Question: at which biaxial strain in the (0001) plane does the band gap of Ga3InTeSe3 (P3m1) reach 1.495 eV, within 0.030 eV? I answer it with PBE0 calculations in VASP. Before these calculations I had relaxed all crystal structures with PBE+D3(BJ). I can only run the calculations at -1.5, -0.75, 0, +0.75 and +1.5 %.

The first setting I try is 0 %. Result: 1.796 eV.

Too high. With a single run I cannot tell the direction, so I make a second run at +0.75 %, which gives 1.642 eV.

The linear estimate from the last two runs is about +1.47 %. Nearest setting available: +1.5 %. Result: 1.491 eV.

That is inside the tolerance, and I need no further runs.